We search 10 crystals of space group P-6m2 that contain oxygen for a density of states near the Fermi level of 0.512 states/eV per atom, allowing 0.030 states/eV per atom either way. One candidate at a time, the density of states near the Fermi level is calculated with PBE in CP2K. For the geometry, we relied on structures that had already been relaxed with PBEsol. Here is the mean atomic mass of each candidate, known before the search begins.

```json
[
  {"candidate": "ScTaCO", "mean atomic mass (u)": 63},
  {"candidate": "Ru2GeO", "mean atomic mass (u)": 73},
  {"candidate": "MnGa2SiO6", "mean atomic mass (u)": 32},
  {"candidate": "Sc2PdSO3", "mean atomic mass (u)": 39},
  {"candidate": "MnGa2SnO6", "mean atomic mass (u)": 41},
  {"candidate": "ScTaGeO", "mean atomic mass (u)": 79},
  {"candidate": "MnGa2GeO6", "mean atomic mass (u)": 36},
  {"candidate": "ScTaNO", "mean atomic mass (u)": 64},
  {"candidate": "Sc2CO", "mean atomic mass (u)": 29},
  {"candidate": "MnGa2PbO6", "mean atomic mass (u)": 50}
]
```

For crystals of space group P-6m2 that contain oxygen, earlier results point to a simple trend: the mean atomic mass and the density of states near the Fermi level tend to rise together, so a higher mean atomic mass mostly means a higher density of states near the Fermi level. That trend guides our choice. Starting with ScTaGeO, we find a density of states near the Fermi level of 0.757 states/eV per atom. We are too high, which points to a crystal with a lower mean atomic mass. With 64 u, ScTaNO fits, and it gives 0.523 states/eV per atom. This is the crystal we were looking for.